### Adjustment of the pressure to reach a chosen maximum zone-centre phonon frequency without LO shift for H4C4NO (C2/c)

For H4C4NO (C2/c), we look for the pressure giving a maximum zone-centre phonon frequency without LO shift of 3125.18 cm⁻¹, accepting results within 2.00 cm⁻¹. The calculations use rVV10 in the unnamed plane-wave code. The permitted settings are fixed at 0, 1.5, 3 and 4.5 GPa, and no other values can be requested.

A first calculation at 1.5 GPa returns 3140.80 cm⁻¹.

This is too high, and one run does not show which way to go, so a second run is made at 0 GPa. It gives 3126.18 cm⁻¹.

With this value inside the tolerance, the workflow finishes.